**Screening crystals of four elements by effective electron mass**

Using VASP with mBJ, candidates from 15 crystals of four elements are calculated one by one until the effective electron mass matches 4.05 mₑ within 0.06 mₑ. Before these calculations, the structures had been relaxed with another method, PBE. Earlier calculations give the band gap of each candidate, listed in the table below.

| candidate | band gap (eV) |
|---|---|
| ScAlGa2As4 (Pm) | 1.4 |
| Na2CaIN (P4/mmm) | 1.4 |
| Li2TaNbO6 (R-3) | 3.7 |
| AlGaIn2O6 (R3) | 3.8 |
| Ba3Ti2PbO9 (Amm2) | 1.9 |
| In2SiGeO7 (Cm) | 4.4 |
| MgTa2SnO8 (Amm2) | 3.5 |
| ScAlBi2O6 (P4/mmm) | 1.6 |
| ZnSn2PbO6 (Cm) | 3.2 |
| LaLuNb2O8 (I-4) | 4.8 |
| Mg2GeSnN4 (Pc) | 3.0 |
| LuBe2N2Cl (P-6m2) | 2.1 |
| LaYSc2O6 (P-3m1) | 4.5 |
| Ga6SbAs4P (R3) | 1.1 |
| Cs2GaBSe6 (P2_1) | 2.5 |

For crystals of four elements, the band gap and the effective electron mass mostly rise together in earlier results, with a larger band gap going with a larger effective electron mass. The choice below follows this.

The search begins with AlGaIn2O6, whose effective electron mass is 0.31 mₑ. Too low. A larger band gap is needed, so LaLuNb2O8 (4.8 eV) is next, giving 4.01 mₑ. This crystal matches the target of 4.05 mₑ within the tolerance, so it is the one we were looking for.